**The biaxial strain in the (001) plane that gives Pb2SeS (P4/mmm) a chosen band gap**

For Pb2SeS (P4/mmm), the band gap depends on biaxial strain in the (001) plane. The aim is a value of 0.22 eV, within 0.02 eV. The calculations are done with PBE in Elk 10.4.9. The settings at which a calculation may be performed are restricted to -2.4, -1.2, 0, +1.2 and +2.4 %.

Start at -2.4 %. The result is 0.15 eV. The first run used a setting at one end of the range. Its result was too low. Only settings on one side remain. The next run uses -1.2 %. It gives 0.27 eV. No setting meets the target of 0.22 eV. The target lies between the results for -2.4 % and -1.2 %. These two settings are neighbours. Neither result is within the tolerance. The closest is -1.2 %, at 0.27 eV. A straight line between the two results reaches 0.22 eV at about -1.7 %.